## Screening crystals that contain tungsten for a given maximum atomic spin moment

Which of 9 crystals that contain tungsten has a maximum atomic spin moment of 2.505 μB, within 0.060 μB? The maximum atomic spin moment is calculated with r2SCAN+rVV10 in VASP, one candidate at a time. The structures used here come from a prior relaxation with PBEsol.

Previous calculations provide the following density of states near the Fermi level for the candidates.

```
candidate  structure  DOS within 0.2 eV of the Fermi level (states/eV per atom)
MnWAsP          P3m1                                                        0.4
TiNi2W        P4/mmm                                                        0.7
CrWN2          P-6m2                                                        0.6
TaCoW2         F-43m                                                        0.4
MnWB2           Amm2                                                        0.3
Ba2FeWO6       Fm-3m                                                        0.2
RuWO5           I4mm                                                        0.4
HfCoWSi2       I-4m2                                                        0.6
CoW5            Cmmm                                                        0.6
```

Among crystals that contain tungsten, a higher density of states near the Fermi level has mostly gone with a smaller maximum atomic spin moment in earlier results. The search uses this as a guide.

For CoW5, the first candidate, the maximum atomic spin moment is 1.816 μB. Since the value is below the target, the search moves to a lower density of states near the Fermi level. MnWAsP, at 0.4 states/eV per atom, yields 2.550 μB. With this result inside the tolerance, the crystal is identified and the search is complete after two runs.